We look for the biaxial strain in the (001) plane that brings the density of Ca4SbPO (I4mm) to 3.33 g/cm³, to within 0.01 g/cm³, with PBE+D3(BJ) calculations run in CP2K. No setting other than -0.8, 0, +0.8 and +1.6 % can be run.

We start at +0.8 % and obtain 3.29 g/cm³.

The current result is too low. Because stretching a crystal usually lowers its density, the step goes to 0 %. It gives 3.33 g/cm³.

The result is close enough to 3.33 g/cm³, and the search ends here.